Goal: find the biaxial strain in the (001) plane that brings the mean nearest-neighbour distance of LiInSn2O6 (Pmm2) to 2.010 Å within 0.001 Å, using MACE-MPA-0+D3(BJ) calculations in MACE 0.3.16. My runs are limited to -1.5, -1, -0.5 and 0 %.

A first calculation at 0 % yields 2.014 Å. The value so far is too high. Since stretching a crystal usually moves its atoms apart, I moved to -1 %, which gave 2.005 Å. A straight line through the last two runs reaches the target at about -0.44 %. The nearest available setting is -0.5 %, which gives 2.010 Å. That meets the target within tolerance. I ended the search after three runs.